### Adjusting the pressure to reach a target volume per atom in HgTe (P3_221)

We look for the pressure at which HgTe (P3_221) has a volume per atom of 31.2 Å³. A result within 0.1 Å³ of this counts as a match. All runs use rev-vdW-DF2 in CP2K. The settings available to us are limited to 0, 0.5, 1 and 2 GPa, so the search has to stay within these values.

We begin at 2 GPa. This first run gives 30.1 Å³.

The value so far is too low. We know that pressure lowers the volume per atom, so the next setting should lie on the side this points to. We try 0.5 GPa, which gives 31.6 Å³.

If we draw a straight line through the last two results, it meets the target at roughly 0.90 GPa. We take the closest available setting, 1 GPa, and get 31.0 Å³.

Here no available setting gives the target. The neighbouring settings 0.5 GPa and 1 GPa give results on either side of 31.2 Å³, yet both fall outside the tolerance. The nearest result comes from 1 GPa, which gives 31.0 Å³. If we draw a straight line between the two results, it meets the target at about 0.83 GPa.